Determination of the pressure at which C (diamond) attains a target lattice parameter a

It was to be determined at which pressure the lattice parameter a of C (diamond) comes to 3.543 Å within 0.002 Å. Calculations were performed with Quantum ESPRESSO 7.5 at the PBEsol level. Runs are available at 0, 3, 6, 9 and 12 GPa only.

The first run, at 0 GPa, gave 3.554 Å. So far the result is too high. It is known that pressure usually shortens the lattice parameters. Accordingly, 3 GPa is chosen as the next setting, and 3.546 Å is obtained. As the last step fell short in the correct direction, the next run was performed at 9 GPa. It gave 3.531 Å. Since the target is bracketed by the runs at 3 GPa and 9 GPa, 6 GPa was chosen as an intermediate setting. It yielded 3.538 Å. No setting reaches the target within the tolerance. The target of 3.543 Å lies between the results for the neighbouring settings 3 GPa and 6 GPa, but neither result is close enough. The closest is obtained with 3 GPa, at 3.546 Å. A straight line between the two results reaches the target at about 4.1 GPa.

A record of the runs, in the order in which they were made, is given below.

\begin{tabular}{lr}
\hline
pressure (GPa) & a (Å) \\
\hline
0 & 3.554 \\
3 & 3.546 \\
9 & 3.531 \\
6 & 3.538 \\
\hline
\end{tabular}